### Finding the pressure that gives Al2SbAs (P4/mmm) a set lattice parameter a

Question: at which pressure does the lattice parameter a of Al2SbAs (P4/mmm) reach 3.8330 Å, within 0.0030 Å? Answered with LDA calculations in CP2K 2026.2. Runs are limited to 0, 1, 2 and 4 GPa.

First run at 0 GPa: 3.8649 Å.

The value so far is too high. Since pressure usually shortens the lattice parameters, the next setting is 2 GPa, which gives 3.8340 Å. This meets the target within the tolerance, and no further runs are needed.